Which pressure gives Mg2Sn (antifluorite) a lattice parameter a of 6.696 Å, to within 0.007 Å? PBEsol runs in VASP 6.6.1 settle this. Runs are possible only at the following settings: 0, 1, 2 and 3 GPa.

First run: 0 GPa, giving 6.742 Å.

The result so far is too high. As pressure usually shortens the lattice parameters, the search moves to 2 GPa, which yields 6.649 Å.

By a straight line through the last two points, the target lies at about 1.0 GPa. 1 GPa is nearest and gives 6.693 Å.

The target 6.696 Å is met within the tolerance, and the search ends.